### Locating a target band gap among crystals that contain sulfur

Which of 9 crystals that contain sulfur reaches a band gap of 0.33 eV, within 0.07 eV? Each candidate is calculated in turn with TPSS in VASP. All structures used here had previously been relaxed with HSE06. For all candidates, the mean atomic mass is known in advance:

```
candidate            mean atomic mass (u)
Pb8TeSe3S4 (Pm)                     134.4
ZnHg2PbS4 (R3m)                     100.2
AlAuS2 (P3m1)                        72.0
Cu2SeC2SN2 (Pm)                      36.3
Pb2TeS (R-3m)                       143.5
HfCd2Cu4SnS8 (Amm2)                  64.5
CuCSN (R3m)                          30.4
Pb8Te3SeS4 (Pm)                     140.5
In2S3 (R-3c)                         65.2
```

For crystals that contain sulfur, earlier results show that a higher mean atomic mass mostly goes with a smaller band gap, and this guides the choice.

The calculation for HfCd2Cu4SnS8, taken first, yields 0.57 eV. Since the result lies above the target, the next candidate should have a higher mean atomic mass. The choice is AlAuS2 (72.0 u), giving 1.25 eV. Contrary to the rule of thumb, AlAuS2 lies further from the target, which shows that the mean atomic mass does not decide alone. The search continues. Since the result is too high, Pb8TeSe3S4 is taken next, with its higher mean atomic mass of 134.4 u. It gives 0.36 eV. With this value inside the tolerance, the search is complete after three runs.